# Sn2PbO3 (P4/nmm): adjusting strain along [001] under uniaxial stress to obtain a required transverse strain

For Sn2PbO3 (P4/nmm), the question is which strain along [001] under uniaxial stress yields a transverse strain of 0.151 %, within 0.010 %. The answer is sought through rev-vdW-DF2 calculations performed with VASP. Calculations are available only at the following settings: -1.5, -0.75, +0.75 and +1.5 %.

A first calculation is made at +1.5 %, with the result −0.125 %.

At this stage the result is too low. It is known that a crystal that is stretched in one direction usually shrinks across it. The search therefore moves to −0.75 %, where the value is 0.079 %.

A linear estimate from the last two results places the target near −1.54 %. At −1.5 %, the closest setting available, the value is 0.158 %.

This meets the target within the tolerance. The search concludes after three runs.